We look for the biaxial strain in the (010) plane that brings the volume per atom of Sc2AlIn3N6 (P1) to 14.34 Å³, within 0.02 Å³, using PBE calculations in VASP. Each candidate setting must come from this list: -1.5, -0.75, 0, +0.75 and +1.5 %.

At 0 %, the calculation returns 14.55 Å³. So far the result is too high, and physics points the way: stretching a crystal usually gives it more volume. The search therefore tries -1.5 % and obtains 14.33 Å³. This result lies close enough to the target of 14.34 Å³, and the search ends after two runs. Between the runs, an interpolation puts the exact target of 14.34 Å³ at about -1.432 %.